### Finding the pressure at which CaSe (rock salt) reaches the wanted density

To see where the density of CaSe (rock salt) comes to 4.06 g/cm³ within 0.01 g/cm³, I varied the pressure and calculated each case with PBEsol+D3 in SIESTA 5.4.2. The settings available to me are 0, 1, 2 and 4 GPa, and nothing in between.

I started at 0 GPa and got 3.97 g/cm³.

The last result was too low, and since pressure raises the density, 1 GPa was the sensible next setting. That run gave 4.04 g/cm³.

That moved toward the target, though not enough. I continued to 2 GPa and got 4.10 g/cm³.

I ended without a setting that works. 1 GPa and 2 GPa are adjacent settings whose results bracket 4.06 g/cm³, yet both miss the tolerance. 1 GPa comes closest at 4.04 g/cm³, and interpolating linearly puts the target near 1.3 GPa.